The aim of this search is to find which of 11 point defects in crystals that contain mercury has a change in volume per atom of 1.4 %, within 0.1 %. The change in volume per atom is calculated with LDA in CP2K for one candidate at a time. Earlier calculations give the distance to the site's neighbours for each candidate, as shown in the following table.

```
candidate    crystal structure                                                                defect  mean distance to neighbours (Å)
ZnHg3Se2S2                Pmm2                                            As-doped, cell of 32 atoms                            2.482
Ti2HgSn                   Pmmm                                                                25% Bi                            2.979
Cd3Hg3Se4S2               P3m1                                                              8.33% Sb                            2.700
Zn3HgS4                     Pm                       16.7% Al, +2% biaxial strain in the (010) plane                            2.312
Cd2HgS3                   Imm2  In-doped, −0.75% biaxial strain in the (001) plane, cell of 30 atoms                            2.490
Cu2HgGeS4               Pmn2_1                                            Si-doped, cell of 32 atoms                            2.143
Zn3Hg3Te5S                P3m1                                                              11.1% Cu                            2.549
CdHg4Te5                 I-4m2                                                              12.5% In                            2.848
CaHgSO                  P6_3mc                     12.5% F, +1.6% biaxial strain in the (0001) plane                            2.500
ZnHgS2                      Cm                                            Se-doped, cell of 36 atoms                            2.490
GaCuHg2Te4                 I-4                                            Zn-doped, cell of 40 atoms                            2.619
```

For point defects in crystals that contain mercury, it is known from earlier results that the distance to the site's neighbours and the change in volume per atom mostly rise together: those with a larger distance to the site's neighbours tend to have a larger change in volume per atom. This served as a guide in choosing.

For As-doped ZnHg3Se2S2, the first candidate, the change in volume per atom is −0.3 %.

With the result too low, Ti2HgSn with 25% Bi is chosen next for its larger distance to the site's neighbours of 2.979 Å. It gives 1.8 %.

The last two results define a straight line that reaches the target at a distance to the site's neighbours of about 2.884 Å. Of the candidates not yet calculated, CdHg4Te5 with 12.5% In (2.848 Å) is closest, and its result is 1.5 %.

This value meets the target within the tolerance, so this crystal is the one being looked for.